CdHgAsI (R3m): determination of the biaxial strain in the (0001) plane that yields a specified mean nearest-neighbour distance

At which biaxial strain in the (0001) plane does CdHgAsI (R3m) attain a mean nearest-neighbour distance of 2.600 Å, within 0.002 Å? The question was addressed by a series of LDA calculations in GPAW. Runs can be carried out at -3, -2, -1 and 0 % and at no other settings.

Starting at 0 % gave 2.634 Å.
As the result is too high and stretching a crystal usually moves its atoms apart, the search was moved accordingly. With -1 %, 2.625 Å was obtained.
A linear estimate from the last two results places the target near -3.8 %. The closest available setting is -3 %, which gave 2.600 Å.
With this result inside the tolerance, the search was concluded after three runs.